At which biaxial strain in the (001) plane does the volume per atom of Ta2AsP (Imm2) come to 15.954 Å³, within 0.020 Å³? This was determined from PBEsol calculations performed in VASP 6.6.1. Runs are available at -3, -2, -1 and 0 % and at no other settings.

The search started at 0 %, where the value obtained was 16.263 Å³. The value obtained so far was too high. Since stretching a crystal usually gives it more volume, the next run used −2 %, which gave 15.951 Å³.

With this value inside the tolerance, the search was concluded. By interpolation, the precise value of 15.954 Å³ corresponds to about −1.98 %.